**Screening crystals of four elements for a specified formation energy**

The aim is to find, among 13 crystals of four elements, one with a formation energy of -0.4328 eV/atom, within 0.1000 eV/atom. Candidates are calculated one by one with PBEsol in VASP. For all candidates, the mean atomic mass is known beforehand:

| candidate | structure | mean atomic mass (u) |
|---|---|---|
| AlIn2BN4 | I-4 | 40 |
| AlGa3Ag4O8 | R-3m | 50 |
| MnCdCoSi | P4mm | 64 |
| Ta3Nb3AsP5 | Cm | 88 |
| MgSc2AlAg4 | P4/mmm | 72 |
| Mg4SiSnO8 | I-4 | 27 |
| Al2NiCu4Ag | Pm | 59 |
| SrMgTi2O6 | P4mm | 30 |
| TiTa2Nb2N5 | P-6m2 | 67 |
| Pr2TiMnO6 | Fm-3m | 48 |
| Zn4AuPd2Pt | Pmmm | 108 |
| CaZr2PbO6 | P4mm | 53 |
| Hf2TiNiSi8 | Pm | 57 |

Among crystals of four elements, a higher mean atomic mass mostly goes with a higher formation energy, according to earlier results. The search uses this.

First calculated: Ta3Nb3AsP5, at -0.9932 eV/atom. The result falls short of the target. Next is a crystal with a higher mean atomic mass, Zn4AuPd2Pt (108 u), which gives -0.4814 eV/atom. This is the crystal sought, and the search ends.